### Which biaxial strain in the (0001) plane brings GaPO4 (P3_121) to the target minimum direct gap?

This part looks for the biaxial strain in the (0001) plane that gives GaPO4 (P3_121) a minimum direct gap of 4.93 eV, within 0.01 eV. All runs use PBE+D3 in SIESTA. All calculations start from structures relaxed with LDA. We can only run the calculation at 0, +1.2, +2.4 and +3.6 %.

To begin with, we calculate at 0 % and get 4.99 eV. A first run at the outermost setting gave a value that was too high. The only way to go from there is toward the other end, so we tried +2.4 % next and got 4.93 eV. With that, the result is within the tolerance and the search is done.